This section searches for the biaxial strain in the (0001) plane that gives BN (P-6m2) a band gap of 4.29 eV, with a tolerance of 0.01 eV. All runs use rev-vdW-DF2, as implemented in VASP 6.6.1. Calculations are available only at 0, +1, +2 and +3 %.

A first calculation at +1 % gives 4.24 eV. The result is too low. With only one point the direction is unknown, so the next run is at +3 %, giving 4.12 eV.

Drawing a straight line through the last two results gives about +0.2 % for the target. We use 0 %, the nearest available setting, and obtain 4.29 eV. This meets the target of 4.29 eV within the tolerance, and no further runs are needed.

The following table collects every run described above, ordered as they were carried out.

```
strain (%),band gap (eV)
1,4.24
3,4.12
0,4.29
```